We search 15 crystals that contain silicon for a band gap of 7.71 eV, within 0.20 eV. One candidate is calculated at a time, with PBE0 in VASP 6.6.1. Before these calculations, all structures had been relaxed with PBEsol.

The table lists the mean atomic mass of each candidate. These values are already known.

```
candidate    structure  mean atomic mass (u)
Mg2SiGeN4           Pc                    26
Si4GeSn          I-4m2                    51
Si2GeO6             C2                    25
SiGe7             P3m1                    67
Mg2SiO4         spinel                    20
Ti3SiO8           Cmmm                    25
TiSi3O8            R3m                    22
HfSi3O8           C2/m                    33
Mg3SiGe2N6        P31m                    28
TiSi3O8           C2/m                    22
Ti4PdPt3Si4      P-43m                    83
Si9Ge            I-4m2                    33
SiO2             I-42d                    20
SiGe          wurtzite                    50
Si5Ge2Sn            Cm                    51
```

Among crystals that contain silicon, a higher mean atomic mass mostly goes with a smaller band gap. Earlier results show this, and the search uses it.

1. The search begins with TiSi3O8 (C2/m), which gives 4.37 eV.
2. Below the target, so we move to a lower mean atomic mass. Mg2SiO4 has 20 u and gives 7.66 eV.

This crystal meets the target of 7.71 eV. The search ends here.